# Exercise: screening films that contain carbon for a target minimum direct gap

We are given 15 films that contain carbon. We look for one whose minimum direct gap equals 3.31 eV to within 0.10 eV. Each candidate is calculated separately with PBE in VASP 6.6.1.

Earlier calculations provide one number per candidate, the mean nearest-neighbour distance. The table shows them.

| candidate | crystal structure | film | mean nearest-neighbour distance (Å) |
|---|---|---|---|
| Al2Ga2C3(11-20) | R-3m | 8.4 Å | 1.98 |
| Si2GeSnC2(010) | Cm | 7.0 Å | 1.98 |
| PbCO3(001) | Pnma | 4.3 Å | 1.53 |
| CsCSN(100) | – | 8 Å, S at the surface | 1.81 |
| CaMgC4(010) | Cm | 3.7 Å | 1.60 |
| In2TeC(11-20) | R3m | 6.0 Å | 2.36 |
| Ca4TeCI2(010) | C2/m | 4.2 Å | 2.62 |
| CaCN2(11-20) | R-3m | 3.7 Å | 1.50 |
| SrCO3(110) | Pnma | 5.6 Å | 1.52 |
| SiPbC2(11-20) | P3m1 | 5.1 Å | 1.85 |
| Li2CN2(100) | I4/mmm | 3.7 Å | 1.54 |
| Al4C3(10-11) | R-3m | 8.7 Å | 1.96 |
| SiSnC2(110) | I-42d | 10.1 Å | 1.94 |
| TiSiC2(11-20) | P3m1 | 4.9 Å | 1.87 |
| HfSiC2(11-20) | R3m | 6.6 Å | 1.92 |

We can use a trend found in earlier results for films that contain carbon. In these crystals, the minimum direct gap is mostly smaller where the mean nearest-neighbour distance is larger. That guides our choice.

The first candidate is HfSiC2(11-20). Its minimum direct gap comes out as 0.83 eV.

This is too low. So we choose a crystal with a smaller mean nearest-neighbour distance: CaCN2(11-20), with 1.50 Å. It gives 3.46 eV.

A straight line through the last two results puts the target at a mean nearest-neighbour distance of about 1.52 Å. Of the remaining crystals, SrCO3(110) comes nearest, with 1.52 Å. It gives 3.54 eV.

With SrCO3(110), the search took a step backwards. The mean nearest-neighbour distance is evidently not the only influence. We keep searching. We are above the target. We therefore move to a larger mean nearest-neighbour distance. The candidate CaMgC4(010) has 1.60 Å and gives 3.30 eV.

The value matches the target within the tolerance. This crystal is the one sought, found after four runs.